Band gap of SiS2 (I-42d) as a function of thickness of a film with (110) faces

Calculations with HSE06@PBE in GPAW were used to find the thickness of a film with (110) faces that brings the band gap of SiS2 (I-42d) to 3.464 eV within 0.007 eV. Prior to these calculations, the crystal structures were relaxed with PBE. Within this data set, the setting takes the values 8, 10, 12 and 14 Å only.

The initial calculation at 14 Å yields 3.598 eV. A value that is too high at the very end of the range leaves only the settings on one side to be tried, and the search accordingly moved to 10 Å, where the result was 3.578 eV. The previous change moved the value toward the target without reaching it. Continuing in the same direction, the run at 8 Å gives 3.466 eV. The deviation from the target of 3.464 eV is within the tolerance, and the search ends after three runs.

The complete set of runs, in the order performed, is given in the following table.

| thickness (Å) | band gap (eV) |
|---|---|
| 14 | 3.598 |
| 10 | 3.578 |
| 8 | 3.466 |